**Selecting a crystal with a target degree of spin polarisation near the Fermi level from crystals that contain titanium**

From 8 crystals that contain titanium, a crystal with a degree of spin polarisation near the Fermi level of 50.63 %, within 3.00 %, was sought. Each candidate was calculated individually with PBEsol in CP2K 2026.2. All crystal structures had been relaxed with r2SCAN before these calculations. Known values of the mean atomic mass for all candidates were as follows.

| candidate | mean atomic mass (u) |
|---|---|
| Sr2TiRuO6 (P4/mmm) | 42.0 |
| TiFeO3 (R-3) | 30.3 |
| TiVO4 (I-4m2) | 27.1 |
| TiTa2Cr2C5 (I4/mmm) | 57.4 |
| TiTaO4 (I-4m2) | 48.8 |
| LaMgTiO4 (I4mm) | 39.3 |
| LaTiO3 (P3m1) | 47.0 |
| TiAl3Co3W (R-3m) | 61.2 |

For crystals that contain titanium, previous results indicated that a higher mean atomic mass was mostly accompanied by a lower degree of spin polarisation near the Fermi level. This trend was used to choose the next candidate. Starting with TiTaO4, we obtained 89.59 %. As the last result was too high, the search moved to a higher mean atomic mass and took TiAl3Co3W (61.2 u), giving 4.35 %. The straight line through the previous two results reached the target at a mean atomic mass of about 54.5 u. Among those left, TiTa2Cr2C5 was nearest, at 57.4 u, and its result was 52.60 %. This matched the target of 50.63 % within the tolerance, so this crystal was the one being looked for.